### SiC (wurtzite): matching a target strain normal to the plane by varying the biaxial strain in the (0001) plane

The task was to set the biaxial strain in the (0001) plane so that SiC (wurtzite) had a strain normal to the plane of 0.28 %, within 0.03 %. Calculations with r2SCAN in GPAW answered it. The available settings were -1.5, -0.75, +0.75 and +1.5 %. No others could be used.

The search began at +0.75 %, which gave -0.13 %. So far the result was too low. It is known that a crystal that is stretched in a plane usually gets thinner across it. That pointed to -0.75 % as the next setting. The run gave 0.13 %. The linear estimate from the last two runs was about -1.62 %. The nearest setting we could use was -1.5 %. There the value was 0.27 %. This lay within the tolerance of the target, so we stopped.